Our task is to find a crystal. It should have a lattice parameter a of 3.028 Å, within 0.020 Å. The candidates are 14 crystals of space group R3m that contain nitrogen, and we calculate them one by one with MS2 in VASP.

We already know the mean atomic mass of each candidate. They are shown in the table below.

```
candidate,mean atomic mass (u)
InAlN2,42
ScAl2In2N5,40
GaInAsN,68
AlBN2,16
ZnSiN2,30
AlGaAsN,46
Sc3AlInN5,35
GaAlN2,31
Y2ScAl2N5,35
YGaN2,47
ScAl2Ga2N5,31
ScInN2,47
GaInN2,53
AlInAsN,58
```

We can use earlier results for crystals of space group R3m that contain nitrogen. In these, a higher mean atomic mass usually comes with a larger lattice parameter a. So the mean atomic mass helps us choose. First we calculate Sc3AlInN5. The result is 3.160 Å. This result is too high. So we pick a crystal with a lower mean atomic mass. We choose ZnSiN2, whose mean atomic mass is 30 u. It gives 3.046 Å. ZnSiN2 meets the target. Its value is 3.046 Å. The search took two runs.